This search looks for the biaxial strain in the (001) plane that brings the minimum direct gap of SiGeO4 (C2) to 4.14 eV within 0.01 eV. All runs use PBE in GPAW 26.7.0. Runs are possible at 0, +1.5, +3 and +4.5 % only, so the answer has to be one of these settings.

The first run, at +3 %, gives 4.23 eV. The result lies above the target. To find out which way to move, the next run is made at 0 %, which gives 4.36 eV. A straight line through the last two runs reaches the target at about +5.1 %. The nearest available setting is +4.5 %, which gives 4.14 eV. Here the target of 4.14 eV is met within the tolerance, after three runs in total.